Target: a minimum direct gap of 3.62 eV, within 0.07 eV, from a pool of 11 crystals of space group P3m1 that contain sulfur. Each run covers one candidate, using PBE0@PBE in GPAW. Geometries were relaxed with PBEsol before the runs reported here. Below, every candidate appears with its known mean atomic mass.

| candidate | mean atomic mass (u) |
|---|---|
| MgZnHgS3 | 64.41 |
| ZnCd5Se4S2 | 83.95 |
| Mg2Cd4Te3S3 | 81.44 |
| Zn3SeS2 | 56.54 |
| Mg2ZnCdS4 | 44.33 |
| MgZn6HgS8 | 54.60 |
| Mg3HgSeS3 | 56.08 |
| Zn3CdSeS3 | 60.46 |
| Mg3CdS4 | 39.20 |
| ZnS | 48.72 |
| Mg2Zn2Se3S | 56.04 |

For crystals of space group P3m1 that contain sulfur, earlier results mostly pair a higher mean atomic mass with a smaller minimum direct gap. Candidates are picked with this in mind.

First up is ZnS: 4.15 eV.

Above target, so we choose a higher mean atomic mass. Zn3CdSeS3 (60.46 u) gives 3.22 eV.

A linear estimate based on the last two results gives a mean atomic mass of about 55.41 u. Of the remaining crystals, Mg2Zn2Se3S is closest at 56.04 u, and its result is 3.65 eV.

Here the search ends, since this is the crystal that was looked for.